This part of the work searches over biaxial strain in the (001) plane for TaNbRu2 (P4/mmm) until its mean nearest-neighbour distance matches 2.716 Å to within 0.001 Å, using PET-OMat-S calculations in UPET 0.3.1. We can carry out the calculations at -1.6, -0.8, 0, +0.8 and +1.6 %, and at no other settings.

We started at 0 % and got 2.723 Å. Our current value is too high, and stretching a crystal usually moves its atoms apart. That tells us which side to search, so the next setting was -1.6 %, giving 2.716 Å. We are now within the tolerance of the target, so no further runs are needed. In total the search took two runs.